**Selection among crystals of space group Cm of a crystal with a prescribed density**

One of 16 crystals of space group Cm with a density of 3.08 g/cm³, within a tolerance of 0.30 g/cm³, is sought. The candidates are calculated in turn with PBEsol, using GPAW. For all candidates the mean atomic mass is known in advance. The values are given in the following table.

| candidate | mean atomic mass (u) |
|---|---|
| Cd4TeSeS2 | 90.0 |
| Si5Ge2 | 40.8 |
| SiSn2C | 69.4 |
| Al5In3Bi2Sb4P2 | 90.4 |
| NbReSi2Ge2 | 80.1 |
| WSiSn | 110.2 |
| SnPb5Se3S3 | 124.0 |
| Ge9Sn2C | 75.3 |
| K2IBrO6 | 38.1 |
| HfNbC | 94.5 |
| Mg2ZnCdS4 | 44.3 |
| MgIn2Sb | 93.9 |
| Al2In4SbAs5 | 84.1 |
| Al5InAs6 | 58.3 |
| TaNb5As3P3 | 80.3 |
| Al3In3Sb2As2P2 | 73.4 |

The choice is guided by a trend seen in earlier results for crystals of space group Cm: among them, a higher mean atomic mass mostly goes with a higher density. The calculation is first performed for MgIn2Sb, yielding a density of 6.19 g/cm³. This result is too high, so a crystal with a lower mean atomic mass is taken next: SiSn2C, with a mean atomic mass of 69.4 u. It gives 5.96 g/cm³. A crystal with a lower mean atomic mass is needed because the last value is too high. The choice falls on Si5Ge2 (mean atomic mass 40.8 u), which gives 3.25 g/cm³. This crystal is therefore the one that was sought, and the search ends.